# TaW (Cmmm): finding the biaxial strain in the (001) plane that gives the wanted volume per atom

At which biaxial strain in the (001) plane does the volume per atom of TaW (Cmmm) reach 17.18 Å³, within 0.03 Å³? I answered this with rev-vdW-DF2 calculations in CP2K 2026.2. Runs are possible at -1.2, 0, +1.2 and +2.4 % and at no other settings.

Starting at 0 %, I get 16.78 Å³.
The result so far is too low. Since stretching a crystal usually gives it more volume, I moved to +2.4 %, which gives 17.18 Å³.
The target of 17.18 Å³ is met within the tolerance, and the search stops.